Which of the crystals of space group P2_1/m has the volume per atom we want

Which of 11 crystals of space group P2_1/m has a volume per atom of 16.68 Å³, within 0.50 Å³? To find out, we run PBE+U calculations in VASP, one candidate per run.

Here is the mean atomic mass of each candidate, which is already known:

```
candidate  mean atomic mass (u)
CrCuO2F2                   30.9
VTeO3F                     40.9
GdAlAg                     97.4
BaVF7                      35.7
Mg2VCoO6                   25.4
VNiP2O8                    25.0
GdTa3O9                    64.9
CaVF7                      24.9
GdCdBrO2                   76.3
Ba2MnFeF8                  44.8
MnCrFe2O6                  31.5
```

We can lean on earlier results here. For crystals of space group P2_1/m, a higher mean atomic mass mostly comes with a larger volume per atom. We start with CaVF7, whose volume per atom comes out as 12.94 Å³. The result lies below the target. The next candidate therefore has a higher mean atomic mass, namely Ba2MnFeF8 at 44.8 u, and gives 16.54 Å³. So this is the crystal we were looking for.